We search 11 films that contain mercury for an electron affinity of 4.02 eV, within 0.02 eV, calculating one candidate at a time with HSE06 in VASP 6.6.1. Before these calculations, all structures had been relaxed with PBE.

The band gap of each candidate, known from earlier calculations, is listed below.

```
candidate         crystal structure    film  band gap (eV)
HgZnTe2(11-20)                 P3m1   9.0 Å          1.876
Hg2TeSe(11-20)                 P3m1   6.9 Å          1.633
CdHgSeS(11-20)                  R3m   4.3 Å          2.418
HgTe(110)               zinc blende   7.0 Å          1.326
HgCdTe2(11-20)                  R3m   9.4 Å          1.546
Hg3TeSeS(11-20)                P3m1   4.5 Å          1.943
HgS(10-10)                 wurtzite  14.7 Å          1.031
Hg2As3I(001)                   C2/c   4.2 Å          1.975
CdHgS2(11-20)                   R3m   4.2 Å          2.525
ZnHg2Te3(100)                  Imm2   9.1 Å          1.508
ZnHg2SeS2(11-20)               P3m1   4.2 Å          2.446
```

Among films that contain mercury, a larger band gap has mostly gone with a smaller electron affinity in earlier results, and the search uses this as a guide.

For the first candidate, Hg2As3I(001), the electron affinity comes out as 3.53 eV. This is too low, so a crystal with a smaller band gap is next: HgTe(110), with a band gap of 1.326 eV. It gives 4.08 eV. Joining the last two results by a straight line gives about 1.397 eV as the band gap for the target. ZnHg2Te3(100), with 1.508 eV, is nearest among those left and gives 4.02 eV. The crystal matches the target value 4.02 eV within the tolerance, which ends the search.